A worked example: shear strain between [100] and [001] and the minimum direct gap of BaSrZr2O6 (P4/mmm)

For BaSrZr2O6 (P4/mmm), we look for the shear strain between [100] and [001] that gives a minimum direct gap of 3.0 eV (within 0.1 eV). Calculations with LDA in VASP 6.6.1 will tell us. Keep in mind where the structures come from. They were relaxed earlier with PBEsol. The available settings are 0, +2.25, +4.5 and +6.75 %. No values in between can be computed here.

The first run is at 0 %. It gives 3.4 eV.

The first run sat at the edge of the available settings. Its result was too high, so every remaining candidate lies on one side. We try +4.5 % and get 3.2 eV.

That step helped, but not enough. We take the next one in the same direction, to +6.75 %. It returns 3.0 eV.

This is within the tolerance, and the search ends. In total we made three runs.